For Ge (diamond), the lattice parameter a depends on share of Ge replaced by Si. Which value gives 5.58 Å, within 0.01 Å? r2SCAN calculations in the unnamed code decide. For this search, the available settings are 0, 37.5, 50, 87.5 and 100 %. Values in between cannot be calculated.

The first run, at 50 %, gives 5.55 Å. Below target. To learn which way to move, a second run is made at 100 %. It gives 5.44 Å. A straight line through the last two runs reaches the target near 36 %. The closest available setting is 37.5 %. It gives 5.58 Å. The result matches 5.58 Å within the tolerance. We stop here.